Suppose we need W2Te3Se (P3m1) with a mean nearest-neighbour distance of 2.659 Å, within 0.002 Å. Which pressure achieves this? Calculations with PBE+D3(BJ) in VASP will tell. Calculations are available only at the following settings: 0, 2, 4 and 6 GPa.

Starting at 0 GPa, the calculation yields 2.665 Å. So far the result is too high. We know that pressure usually brings the atoms closer together. Following that, the next run uses 4 GPa and yields 2.647 Å. A straight line through the last two runs reaches the target at about 1.3 GPa. The nearest available setting is 2 GPa, which gives 2.656 Å. Here the search ends without success. The results for 0 GPa and 2 GPa, two neighbouring settings, bracket the target of 2.659 Å, and neither is close enough. We report 2 GPa as the closest, with 2.656 Å. A straight line between the two would reach the target at about 1.3 GPa.